Our goal is a crystal with a formation energy of -0.586 eV/atom, within 0.090 eV/atom, among 10 crystals of space group Pmmm that contain germanium. With r2SCAN in the unnamed code, we calculate one candidate at a time until we find one.

From earlier calculations we know the mean nearest-neighbour distance of each candidate, and these values are collected in the table that follows.

| candidate | mean nearest-neighbour distance (Å) |
|---|---|
| SiGe2SnO8 | 1.86 |
| Ti2GeSnO8 | 1.94 |
| Ge3Pb3Te5S | 3.06 |
| Ti2SiGe | 2.63 |
| Zr2SiGe | 2.74 |
| Ta4Si3Ge | 2.58 |
| Hf2TaNbGe4 | 2.67 |
| SiGe2PbO8 | 1.87 |
| HfSiGe2O8 | 1.87 |
| Ti8Si7Ge | 2.63 |

The choice of candidates is guided by earlier results for crystals of space group Pmmm that contain germanium, in which a larger mean nearest-neighbour distance mostly comes with a higher formation energy.

1. We start with Ti2GeSnO8, whose formation energy comes out as -2.541 eV/atom.
2. Because the value is below the target, we look for a larger mean nearest-neighbour distance and take Zr2SiGe (2.74 Å). Its result is -0.605 eV/atom.

The search among the crystals is complete, since this one meets the target of -0.586 eV/atom.